For CdZnS2 (P-4m2), which strain along [100] under uniaxial stress brings the density to 4.42 g/cm³, within 0.01 g/cm³? We calculate it with PBE, using GPAW. Only -4.5, -3, -1.5 and 0 % are possible settings for a run here.

We start at 0 % and get 4.39 g/cm³. We are too low at the moment. We know that stretching a crystal usually lowers its density. That points to -1.5 %, which gives 4.42 g/cm³. That is within the tolerance, so the search stops here.